Calculations with HSE03 in the unnamed code, done one candidate at a time, are used to find which of 9 crystals of space group Cm has a band gap of 3.00 eV within 0.20 eV. All structures were first relaxed with PBEsol.

Known values of mean atomic mass for all candidates are listed below.

```
candidate,mean atomic mass (u)
ScAl3O6,22.2
Ag2As2Te3S3,84.5
ZnCdHg4Te6,145.5
Sc3AlBN5,24.3
ZnSnTe2,109.8
ScAl6InN8,27.1
In2SiGeO7,40.2
Sc3AlInN5,34.7
Sc4In2O9,36.9
```

Earlier results for crystals of space group Cm show that those with a higher mean atomic mass mostly have a smaller band gap. This guides the choice among the candidates.

For Ag2As2Te3S3, the first candidate, the calculation gives 0.00 eV.

Since the result falls short of the target, ScAl3O6 follows, its mean atomic mass being lower at 22.2 u. The result is 5.98 eV.

On a straight line through the previous two results, the target falls at a mean atomic mass of about 53.2 u. Next is In2SiGeO7 (40.2 u), giving 4.02 eV.

For a target of 3.00 eV, the results and the search rule narrow the mean atomic mass to the range from 40.2 u to 84.5 u. No remaining candidate lies in that range. The nearest value found belongs to In2SiGeO7: 4.02 eV.